A worked search: matching a target bulk modulus among crystals of the Cu3Au type that contain tin

We want to find, among 9 crystals of the Cu3Au type that contain tin, a crystal with a bulk modulus of 33.96 GPa, allowing 5.00 GPa either way. The bulk modulus is calculated for one candidate after another with MACE-MPA-0 in MACE 0.3.16. The following table collects the volume per atom of each candidate from earlier calculations.

\begin{tabular}{lr}
\hline
candidate & volume per atom (Å³) \\
\hline
SrSn3 & 29.0 \\
NaSn3 & 26.6 \\
Ni3Sn & 12.9 \\
LaSn3 & 27.7 \\
AuSn3 & 25.0 \\
YSn3 & 26.3 \\
CaSn3 & 27.2 \\
Pt3Sn & 16.7 \\
La3Sn & 32.1 \\
\hline
\end{tabular}

When we look at earlier results for crystals of the Cu3Au type that contain tin, a larger volume per atom tends to go with a lower bulk modulus. That gives us a sensible way to choose.

First up is LaSn3, for which we obtain 51.64 GPa. The result is above the target. Following the rule of thumb, we move to a larger volume per atom and choose SrSn3 (29.0 Å³), which gives 35.49 GPa. This is within the tolerance of the target, so this crystal is the one we were looking for.